Which of 11 crystals that contain potassium has a formation energy of −0.95 eV/atom, within 0.09 eV/atom, is determined by calculating the formation energy for one candidate at a time with PBE in VASP 6.6.1. Listed below is the mean nearest-neighbour distance of every candidate, as known from earlier calculations.

```
candidate         mean nearest-neighbour distance (Å)
KZn4PO3 (P-6m2)                                  2.11
KCrSe2 (R-3m)                                    2.76
KTl2Bi (Heusler)                                 3.54
KNaTe2H2 (Pm)                                    2.16
RbKNb2O6 (P4mm)                                  2.09
K2VAgS4 (Fddd)                                   2.51
K2CdPbSbP (Pm)                                   2.96
RbKAu2 (Heusler)                                 3.56
KLaTi2O6 (Amm2)                                  2.07
RbK3Te4Se (R3m)                                  3.09
K2WBr6 (Fm-3m)                                   2.81
```

A trend is known from earlier results for crystals that contain potassium: a larger mean nearest-neighbour distance mostly goes with a higher formation energy. It is applied here to guide the choice.

1. The formation energy of KLaTi2O6, taken first, comes out as −3.07 eV/atom.
2. A larger mean nearest-neighbour distance is sought because the last value is too low. The candidate KTl2Bi (3.54 Å) is taken and gives −0.20 eV/atom.
3. A linear estimate from the last two results places the target at a mean nearest-neighbour distance near 3.16 Å. The closest remaining candidate is RbK3Te4Se, at 3.09 Å, which yields −0.60 eV/atom.
4. A straight line through the last two results puts the target at a mean nearest-neighbour distance of about 2.70 Å. Of the remaining candidates, KCrSe2 comes nearest (2.76 Å) and gives −0.83 eV/atom.
5. By linear estimate, the target corresponds to a mean nearest-neighbour distance of about 2.59 Å. The next candidate is therefore K2VAgS4, whose mean nearest-neighbour distance is 2.51 Å. It gives −0.96 eV/atom.

The target of −0.95 eV/atom is met, so this is the crystal that was looked for.